We look for a density of 10.33 g/cm³, within 0.20 g/cm³, among 12 crystals of three elements. Each candidate is calculated separately. The method is AM05, the program VASP. The mean atomic mass is already known for every candidate. The table lists it.

| candidate | structure | mean atomic mass (u) |
|---|---|---|
| CaCu2Si2 | I4/mmm | 44.67 |
| CdSiAs2 | I-42d | 72.58 |
| GaAlAs2 | Cm | 61.64 |
| TaNb3W4 | Cmmm | 149.38 |
| AlCuAg2 | I-4m2 | 76.57 |
| MgWN2 | P6_3/mmc | 59.04 |
| In7CuAu4 | P-43m | 137.93 |
| HfSi2N4 | R3m | 41.53 |
| Ta3Si5Ge | Cm | 83.99 |
| SnTe2O6 | Pa-3 | 52.21 |
| Rb2PdC2 | P-3m1 | 60.28 |
| Nb2SbC | P6_3/mmc | 79.90 |

For crystals of three elements, earlier results link mean atomic mass and density. Where the mean atomic mass is higher, the density is mostly higher too. This helps us pick candidates.

We begin with Rb2PdC2 and obtain 3.78 g/cm³.

The result is too low. A crystal with a higher mean atomic mass should help. We choose In7CuAu4, at 137.93 u, and get 10.26 g/cm³.

So this is the crystal we were looking for.